Which of 10 crystals that contain sodium has a band gap of 6.08 eV, within 0.10 eV? To answer this, we calculated the band gap of the candidates one at a time, with HSE06@PBE in GPAW. Structural relaxation had already been carried out with PBE before these values were calculated.

The mean atomic mass of every candidate is already known and is listed in the table below.

| candidate | mean atomic mass (u) |
|---|---|
| Na2HCl (P4/mbm) | 20.6 |
| KNaNb2O6 (R3m) | 34.4 |
| Na3I2Cl (P-3m1) | 59.7 |
| NaLiAl2S4 (P3m1) | 26.5 |
| Na2AuAs (Cmcm) | 79.5 |
| KNa2SbI6 (P4/m) | 96.8 |
| NaAuBrCl (R3m) | 83.8 |
| Na2TaNbO6 (Cm) | 41.6 |
| NaLi7O4 (P-43m) | 11.3 |
| BaNaZrBiO6 (P4_2/mmc) | 55.7 |

The selection was guided by the trend seen earlier for crystals that contain sodium, in which a higher mean atomic mass mostly comes with a smaller band gap. For Na2AuAs, the first candidate, the band gap turned out to be 0.81 eV. Since the value lay below the target, the next candidate was NaLi7O4, which has a lower mean atomic mass of 11.3 u, and its calculation returned 6.05 eV. This is the crystal that was sought, so the search ended here after two runs.